Which of 12 crystals that contain mercury has a formation energy of -0.2885 eV/atom, within 0.0300 eV/atom? To find out, the formation energy is calculated with MACE-MPA-0 in MACE for one candidate at a time. Values of the mean nearest-neighbour distance, known from earlier calculations, are available for all candidates and are gathered below.

```
candidate	mean nearest-neighbour distance (Å)
Hg2TeS (R3m)	2.6838
Hg2SeS (R-3m)	2.8353
Cu2HgSnSeS3 (Cm)	2.3914
ZnHg3S4 (P6_3mc)	2.4466
Hg2Ge2Sb3P (C2)	2.5661
La2HgGeO6 (P4/mmm)	2.1356
LiMg2Hg (Heusler)	2.9342
MnHg5Te4Se2 (Cm)	2.7256
Hg2SbCl (R3m)	2.7973
HgIrO3 (Cmcm)	2.0992
CdFe2Hg (Heusler)	2.7798
Mg2ZnHgTe4 (R3m)	2.7783
```

In the search that follows, one guide is the trend seen earlier for crystals that contain mercury: where the mean nearest-neighbour distance is larger, the formation energy is mostly higher as well.

The search starts with MnHg5Te4Se2. Its formation energy is -0.2176 eV/atom. The result lies above the target. The next candidate therefore has a smaller mean nearest-neighbour distance, namely Hg2TeS at 2.6838 Å, and gives -0.1271 eV/atom. Contrary to the rule of thumb, Hg2TeS lies further from the target than the previous candidate. The mean nearest-neighbour distance alone does not decide the outcome, and the search goes on. With the last value too high, Hg2Ge2Sb3P is taken next, as its mean nearest-neighbour distance (2.5661 Å) is smaller. The calculation yields 0.1092 eV/atom. Against expectation, the calculation for Hg2Ge2Sb3P leads away from the target. Since the mean nearest-neighbour distance does not account for everything, more candidates have to be tried. Being too high, the value points to a smaller mean nearest-neighbour distance. Accordingly, Cu2HgSnSeS3 (2.3914 Å) is calculated next, giving -0.2965 eV/atom. Here the target of -0.2885 eV/atom is met, and the crystal in question has been found after four runs.